Thickness of a film with (110) faces as a means to set the surface energy of NbNiSi (half-Heusler)

The aim here is to find the thickness of a film with (110) faces that gives NbNiSi (half-Heusler) a surface energy of 1.866 J/m², within 0.010 J/m². All runs use PBE, in VASP. Values can be obtained at 4, 6, 8 and 10 Å, but not in between.

The first setting is 8 Å. It gives 1.782 J/m².

The value is too low. The direction is not yet known. A second run at 4 Å gives 1.951 J/m².

Between 4 Å and 8 Å, the value passes the target. So 6 Å is tried next. It gives 1.861 J/m².

This is within the tolerance. The search ends here.